Our task concerns ScGaN2 (R-3m). We look for the pressure at which its isotopically pure lattice thermal conductivity at 300 K is 10.32 W/(m K), within 0.60 W/(m K). The calculations use PET-OMat-S and run in UPET 0.3.1. Only the following settings can be chosen for a run: 0, 4, 8 and 16 GPa.

First we try 8 GPa. We obtain 13.29 W/(m K). The target is lower than this. With only one run, the direction is unknown. So we also calculate at 0 GPa, which yields 8.15 W/(m K). Let us use a straight line through the last two results. It suggests about 3.4 GPa. The closest setting we can run is 4 GPa. The result there is 10.37 W/(m K). This is within the tolerance. So the search stops here.